**Choice of biaxial strain in the (0001) plane for a target volume per atom of Al2GaInO6 (R3)**

Runs with LDA in Quantum ESPRESSO 7.5 determine at which biaxial strain in the (0001) plane the volume per atom of Al2GaInO6 (R3) comes to 9.295 Å³, within 0.020 Å³. Runs can be made at -3.6, -2.4, -1.2 and 0 % and at no other settings.

A first run at 0 % gives 9.442 Å³.

The result so far is too high. The search continues on the side indicated by the fact that stretching a crystal usually gives it more volume, with -1.2 % giving 9.296 Å³.

The result meets the target of 9.295 Å³ within tolerance, so the search stops here, after two runs.